At which share of Zn replaced by Mg does the lattice parameter a of Zn6TeSe3S2 (Pm) come to 7.088 Å, within 0.020 Å? This is answered by PBEsol calculations carried out in VASP 6.6.1. Results can be obtained at 0, 16.7, 50, 83.3 and 100 % and at no intermediate or additional settings.

The calculation at 0 % yields 6.877 Å. A result below the target was obtained at the very first setting, which lay at one end of the range. Only one direction was therefore left open, and 50 % was run next, giving 7.083 Å. The target of 7.088 Å is thus met within the tolerance, and the search is concluded after two runs.